## Tuning the volume per atom of CaCdGeP2 (P6_3mc) by strain along [11-20] under uniaxial stress

Calculations with SevenNet-l3i5 in SevenNet 0.13.0 are used to determine the strain along [11-20] under uniaxial stress at which CaCdGeP2 (P6_3mc) has a volume per atom of 23.97 Å³, within 0.02 Å³. Because the runs were restricted to -2, -1, 0, +1 and +2 %, intermediate settings are not considered here.

The search begins at 0 %, where the result is 23.86 Å³. It is known that stretching a crystal usually gives it more volume. With the current value too low, the search therefore continues at +1 %, where the result is 23.96 Å³. Since the target of 23.97 Å³ is met within the tolerance, the search stops here.